Which of 10 single layers has an effective hole mass of 0.311 mₑ, to within 0.060 mₑ? To answer this, the effective hole mass is calculated with PBEsol in VASP 6.6.1 for one candidate at a time. For each candidate, the band gap has been determined in earlier calculations. These values are collected below.

```
candidate    band gap (eV)
GeSnBi4S8              0.5
PbBrF                  3.0
Ge3Sn3Se8S4            0.3
CdBiS2Cl               1.3
Ga3As3H2               0.7
Mo2Te2SeS              1.3
WMoO4                  1.2
GeSn2Se4S2             0.5
Mn2AsPO6               1.0
PbTiO3                 2.8
```

Previous results for single layers indicate that the effective hole mass is mostly larger where the band gap is larger. This relation informs the selection.

The first calculation, for WMoO4, gives an effective hole mass of 0.751 mₑ. This result is too high, so a crystal with a smaller band gap is taken next: GeSnBi4S8, with a band gap of 0.5 eV. It gives 0.739 mₑ. The result lies above the target. A candidate with a smaller band gap is therefore selected, namely Ge3Sn3Se8S4, at 0.3 eV, and its calculation yields 0.353 mₑ. The result matches the target of 0.311 mₑ, so this crystal is the one sought.